**A target band gap among crystals that contain magnesium**

Below, 12 crystals that contain magnesium are examined one at a time until one has a band gap within 0.20 eV of 3.96 eV. Each band gap is calculated with HSE06 in the unnamed plane-wave code. The structures used here are not relaxed with the same method. They were relaxed earlier with r2SCAN. Before the search, we already know the mean atomic mass of each candidate, as listed below.

\begin{tabular}{lrr}
\hline
candidate & structure & mean atomic mass (u) \\
\hline
Mg2TaPt3 & P4/mmm & 136 \\
La2MgGeO6 & R-3 & 47 \\
BaMgSi & P4/nmm & 63 \\
CaMg5N4 & C2 & 22 \\
Sr2MgTeO6 & Fm-3m & 42 \\
MgCd2O3 & P3m1 & 50 \\
Ba2MgTeO6 & Fm-3m & 52 \\
MgPt2W & P4/mmm & 150 \\
SrMg2InSn & I4mm & 74 \\
Mg5ZnO6 & Amm2 & 24 \\
Mg3ZnSe4 & P-43m & 57 \\
MgSiAsP & I2\_12\_12\_1 & 40 \\
\hline
\end{tabular}

In earlier results for crystals that contain magnesium, the band gap was mostly smaller when the mean atomic mass was higher. The next candidate is chosen with this in mind. For the first candidate, La2MgGeO6, the band gap comes out as 5.99 eV. The value is too high, which points to a higher mean atomic mass. The next choice, SrMg2InSn at 74 u, yields 0.00 eV. A straight line through the two latest results meets the target at a mean atomic mass of about 56 u, so the next candidate is Mg3ZnSe4, at 57 u. It yields 3.21 eV. A linear estimate from the last two results points to a mean atomic mass of about 53 u. The closest candidate left is Ba2MgTeO6, at 52 u. It gives 3.94 eV. This crystal meets the target of 3.96 eV, and the search stops after four runs.